We sought which of 12 crystals that contain chlorine has a band gap of 1.46 eV, within 0.20 eV, calculating the band gap one candidate at a time with revTPSS in VASP. The geometries were taken from earlier relaxations performed with PBE.

The mean atomic mass of each candidate, which was already known, is listed in the following table.

```json
[
  {"candidate": "CsBa2AsCl2 (P-6m2)", "mean atomic mass (u)": 92.23},
  {"candidate": "SnPbCl4 (Pmn2_1)", "mean atomic mass (u)": 77.95},
  {"candidate": "KLaCl4 (R-3m)", "mean atomic mass (u)": 53.30},
  {"candidate": "GeSnPb2Cl8 (Pm)", "mean atomic mass (u)": 74.11},
  {"candidate": "LuY2ClO4 (P4/mmm)", "mean atomic mass (u)": 56.53},
  {"candidate": "BaHfSiCl (R3m)", "mean atomic mass (u)": 94.84},
  {"candidate": "LaClO (P4/nmm)", "mean atomic mass (u)": 63.45},
  {"candidate": "Cs2HgPdICl5 (I4mm)", "mean atomic mass (u)": 87.70},
  {"candidate": "BaSrCl2F2 (Imma)", "mean atomic mass (u)": 55.64},
  {"candidate": "Cs2HgPdI5Cl (Fmm2)", "mean atomic mass (u)": 124.28},
  {"candidate": "Li2Au3Cl6 (C2/m)", "mean atomic mass (u)": 74.32},
  {"candidate": "NaBiCl2F2 (P4mm)", "mean atomic mass (u)": 56.81}
]
```

Earlier results for crystals that contain chlorine show that those with a higher mean atomic mass mostly have a smaller band gap. This guides the choice among the candidates.

1. The first candidate is CsBa2AsCl2, with a calculated band gap of 1.25 eV.
2. As the result is too low, SnPbCl4 was taken next because of its lower mean atomic mass, 77.95 u, and it gives 3.30 eV.
3. A linear estimate from the last two results places the target near a mean atomic mass of 90.77 u. The closest remaining candidate is Cs2HgPdICl5, with 87.70 u. It gives 1.42 eV.

This crystal is therefore the one that was looked for, and the search ends after three runs.